Crystals of three elements: selection by mean nearest-neighbour distance

The search covers 9 crystals of three elements and seeks a mean nearest-neighbour distance of 2.04 Å, within 0.02 Å. Each step is one r2SCAN calculation in VASP 6.6.1.

The mean atomic mass of each candidate is already known:

```
candidate  structure  mean atomic mass (u)
In4Cu3Sn        P4mm                  96.1
ZrRu6Si6      P6/mmm                  66.6
Zr3MoO8         C222                  41.5
Zn2CuO3         P3m1                  40.4
Ga5InN6         P2/m                  45.6
Zr4HfN5         R-3m                  61.3
YNi4B         P6/mmm                  55.7
Y2C3N6          C2/m                  27.1
MgZnO2            Cm                  30.4
```

In earlier results for crystals of three elements, mean atomic masses and mean nearest-neighbour distances mostly rise together. A higher mean atomic mass thus suggests a larger mean nearest-neighbour distance.

For Zn2CuO3, the first candidate, the mean nearest-neighbour distance is 1.95 Å. The value falls short of the target, so the choice moves to a higher mean atomic mass. Ga5InN6 (45.6 u) gives 2.11 Å. A linear estimate puts the target at a mean atomic mass of about 43.3 u. Zr3MoO8, at 41.5 u, is the nearest remaining candidate and gives 2.05 Å. With this result the target 2.04 Å is met, and this crystal is the answer.